## Search of crystals that contain silicon for a given minimum direct gap

Goal: among 11 crystals that contain silicon, find one with a minimum direct gap of 3.63 eV, within 0.10 eV. Minimum direct gap is calculated one candidate at a time with RPBE in Quantum ESPRESSO. These calculations start from structures relaxed with PBEsol. Known mean atomic mass for each candidate:

```
candidate,structure,mean atomic mass (u)
SiGe,Imm2,50.4
SiO2,P4_12_12,20.0
Ge2SiN4,spinel,32.8
RuSi,P2_13,64.6
Ge2SiN4,Imma,32.8
FeSi,P2_13,42.0
OsSi,P2_13,109.2
Si2SnO6,C2,30.1
Si2GeN4,P2_1/m,26.4
Si3SnO8,P3,27.6
Si2PbN4,P2_1/m,45.6
```

For crystals that contain silicon, a higher mean atomic mass has mostly gone with a smaller minimum direct gap in earlier results. That trend steers the selection. The first crystal calculated is SiO2, with a minimum direct gap of 5.83 eV. This is too high, so a crystal with a higher mean atomic mass comes next: SiGe, whose mean atomic mass is 50.4 u. It gives 0.51 eV. This lies below the target. A crystal with a lower mean atomic mass is tried next: Si2GeN4, at 26.4 u. The result is 3.97 eV. The last two points, joined by a straight line, reach the target at mean atomic mass ≈ 28.8 u. Next Si3SnO8 (27.6 u): 3.65 eV. Match found after four runs: this is the crystal that was sought.